### Strain along [100] under uniaxial stress needed to reach a target uniaxial stress in GdScO3 (Pnma)

Using PET-OMat-S in UPET 0.3.1, we determine at which strain along [100] under uniaxial stress the uniaxial stress of GdScO3 (Pnma) comes to 3.246 GPa, within 0.700 GPa. Calculations are available only at the following settings: -3, -1.5, +1.5 and +3 %.

The first run, at +3 %, gives 6.560 GPa. The value so far is too high. Since more stretching needs more tensile stress, the next setting to try is +1.5 %, which gives 3.161 GPa.

This is within the tolerance, so the search ends here. Between the calculated points, an interpolation places exactly 3.246 GPa at roughly +1.54 %.